Screening crystals of space group P3m1 by density of states near the Fermi level

Which of 8 crystals of space group P3m1 gives a density of states near the Fermi level of 0.14 states/eV per atom? We accept results within 0.01 states/eV per atom. Calculations use LDA in GPAW, one candidate at a time. The geometries come from an earlier relaxation with rev-vdW-DF2.

The table below gives the known mean atomic mass of each candidate.

```json
[
  {"candidate": "NbWSe3S", "mean atomic mass (u)": 90.95},
  {"candidate": "Ga3InSbN3", "mean atomic mass (u)": 60.97},
  {"candidate": "TaWSe2S2", "mean atomic mass (u)": 97.81},
  {"candidate": "ZrSi4Ge2C3", "mean atomic mass (u)": 38.49},
  {"candidate": "TaWSe3S", "mean atomic mass (u)": 105.63},
  {"candidate": "InBSbN", "mean atomic mass (u)": 65.35},
  {"candidate": "VWSe3S", "mean atomic mass (u)": 83.96},
  {"candidate": "SiSnSbN", "mean atomic mass (u)": 70.64}
]
```

We pick candidates using earlier results for crystals of space group P3m1. In that group, mean atomic masses and densities of states near the Fermi level mostly rise together.

1. Candidate 1 is NbWSe3S. It gives 0.50 states/eV per atom.
2. Too high. We move to a lower mean atomic mass and try Ga3InSbN3 (60.97 u). The result is 0.14 states/eV per atom.

This is the crystal the search was after. It took two runs to find it.